Adjustment of thickness of a film with (110) faces toward a set ionisation energy for Li2S (antifluorite)

The aim was to find the thickness of a film with (110) faces at which the ionisation energy of Li2S (antifluorite) reached 5.194 eV, within 0.010 eV. Calculations with PBEsol in GPAW were used. Runs were possible only at 4, 6.1, 8.1 and 10.1 Å.

The first run, at 6.1 Å, gave 5.322 eV.

One run above the target left the direction open, so the next was made at 4 Å. It gave 5.200 eV.

That met the target of 5.194 eV within the tolerance, which closed the search.